Calculations with PBE (unnamed code) were used to establish which biaxial strain in the (001) plane brings the in-plane stress of Al3Cu4PtRu4 (Cm) to -2.56 GPa, with a tolerance of 0.50 GPa. Runs are restricted to -2, -1, +1 and +2 %.

Starting at -2 %, the calculation yields -5.57 GPa.

So far the result is too low, and more stretching needs more tensile stress. The search therefore moves to -1 %, where the value is -2.61 GPa. This lies within the tolerance, so the search ends here.